To find which of 13 crystals of space group P4/mmm that contain oxygen reaches a mean nearest-neighbour distance of 2.222 Å to within 0.020 Å, candidates were calculated in turn using MACE-MPA-0 as implemented in MACE 0.3.16.

The candidates are listed below together with their known mean atomic masses.

```
candidate,mean atomic mass (u)
Nd2TiAlO6,45.93
Ba2CaPbO,107.59
EuBi2ClO4,83.67
ScPb2BiO6,76.43
SrZrTi2O6,37.06
KLaTiRuO6,42.29
Ba2VSiO6,44.97
Ba2Ca2CdPd3O8,57.15
Gd4BiSbO4,102.37
Ca2Ir2O5,60.51
SrZrSnPbO6,60.07
PdGeO2,52.76
MgCuO2,29.96
```

In earlier results for crystals of space group P4/mmm that contain oxygen, the mean atomic mass and the mean nearest-neighbour distance mostly rise together, and this relation guided which candidate came next.

The search begins with Nd2TiAlO6, which gives 2.061 Å. Too low a value calls for a higher mean atomic mass, so Ca2Ir2O5, with 60.51 u, follows and gives 2.123 Å. A straight line through the last two results puts the target at a mean atomic mass of about 83.79 u. Of the remaining candidates, EuBi2ClO4 comes closest with 83.67 u, and it gives 2.430 Å. This is too high, so a crystal with a lower mean atomic mass is taken next: ScPb2BiO6, with a mean atomic mass of 76.43 u. It gives 2.229 Å. Its result meets the target of 2.222 Å within the tolerance, which identifies it as the crystal sought.